Sought is the crystal among 10 crystals that contain hafnium with a formation energy of -0.2755 eV/atom, within 0.0500 eV/atom. The formation energy is calculated one candidate at a time with PBE in GPAW.

For each candidate, the mean nearest-neighbour distance from previous calculations is shown in the table below.

| candidate | structure | mean nearest-neighbour distance (Å) |
|---|---|---|
| HfGeO3 | cubic perovskite | 2.2269 |
| Hf3N4 | Fd-3m | 2.1246 |
| Ba2SrHfTi2O9 | Cmmm | 2.1646 |
| HfAu4S4 | I-42m | 2.5181 |
| HfVCN | P4/mmm | 2.1662 |
| ZrHfTi2S8 | Cmm2 | 2.3992 |
| HfSnPb2O6 | Pmm2 | 2.1496 |
| HfGe3O8 | Immm | 1.9316 |
| Hf2TiNbN4 | Pmn2_1 | 2.1957 |
| ZrHf2C2N | P-3m1 | 2.2964 |

The choice is guided by a trend seen in earlier results for crystals that contain hafnium: the mean nearest-neighbour distance and the formation energy mostly rise together.

A formation energy of -2.0876 eV/atom is obtained for HfGeO3, the first candidate. Too low. A larger mean nearest-neighbour distance is chosen next, that of HfAu4S4 (2.5181 Å), which yields -0.3009 eV/atom. This crystal is therefore the one that was sought, and the search ends.